Screening crystals that contain scandium for a chosen mean nearest-neighbour distance

The aim is to find, among 14 crystals that contain scandium, a crystal whose mean nearest-neighbour distance is 2.6894 Å to within 0.0300 Å. Each candidate is calculated in turn with PET-OMat-S using UPET. Each candidate comes with a known mean atomic mass, listed here.

| candidate | structure | mean atomic mass (u) |
|---|---|---|
| Sc3Fe2Si3 | Cmcm | 41.4 |
| Sc2TiRu3 | P-3m1 | 73.5 |
| LuScAl2O6 | P-3m1 | 37.0 |
| YScB2N4 | P2/m | 26.4 |
| YScAlN3 | Amm2 | 33.8 |
| ScGaN2 | Pmmn | 35.7 |
| Sc2GaInN4 | P2/m | 41.3 |
| Sc6AlIn3N10 | Amm2 | 39.1 |
| ScNb2AlO8 | C222 | 32.1 |
| Sc5GeTe4 | I4/m | 80.8 |
| La2ScInO6 | P4/mmm | 53.4 |
| YScAl3N5 | Cm | 28.5 |
| LaScO3 | R-3c | 46.4 |
| ScVAs2 | R-3m | 61.4 |

The choice of candidates is guided by earlier results for crystals that contain scandium, in which a higher mean atomic mass has mostly gone together with a larger mean nearest-neighbour distance.

For the first candidate, Sc3Fe2Si3, the calculated mean nearest-neighbour distance is 2.4771 Å. The value falls short, so the next choice is La2ScInO6, whose mean atomic mass of 53.4 u is higher. Its result is 2.2164 Å. The result for La2ScInO6 moved away from the target, against the rule of thumb, so the mean atomic mass is evidently not all that matters. The search continues regardless. Being too low, this calls for a candidate with a mean atomic mass that is higher. Sc5GeTe4, at 80.8 u, gives 2.7817 Å. From a straight line through the last two points, the target should lie at a mean atomic mass of around 76.3 u. Sc2TiRu3, at 73.5 u, is the closest of those left and gives 2.7017 Å. This crystal fits the requirement, so no further candidates need to be checked.